Crystals that contain molybdenum and the search for a wanted Young's modulus

The task is to find, among 10 crystals that contain molybdenum, a crystal with a Young's modulus of 132 GPa within 8 GPa. We use SevenNet-0 in SevenNet 0.13.0 and treat the candidates one by one. For each candidate, the mean nearest-neighbour distance is already known from previous calculations. The table collects these values.

```
candidate,structure,mean nearest-neighbour distance (Å)
NbMo2CN2,P3m1,2.1736
ZrMo3N4,P-3m1,2.1967
Co3Ru3WMo,P3m1,2.5726
Ti2MoN3,P-3m1,2.1278
TaMoN2,Imm2,2.2221
HfTiMo2N4,Pmm2,2.1738
WMo2N3,P6_3/mmc,2.1829
CoMoSi,half-Heusler,2.3935
W2MoSi6,C222,2.5610
HfCo2MoSi2,Pmc2_1,2.3956
```

The choice of the next candidate follows a trend seen in earlier results for crystals that contain molybdenum: a larger mean nearest-neighbour distance mostly comes with a lower Young's modulus. A first calculation, for HfTiMo2N4, returns 248 GPa. This result is too high, so we turn to a crystal with a larger mean nearest-neighbour distance: HfCo2MoSi2, whose mean nearest-neighbour distance is 2.3956 Å. It gives 160 GPa. Since the result exceeds the target, the next candidate has a larger mean nearest-neighbour distance. We take W2MoSi6 (2.5610 Å) and find 116 GPa. This search does not reach its target of 132 GPa. After three runs, the results and the guiding rule confine the mean nearest-neighbour distance of the wanted crystal to values between 2.3956 Å and 2.5610 Å, a range that no untried candidate occupies. The value nearest to it is 116 GPa, obtained for W2MoSi6.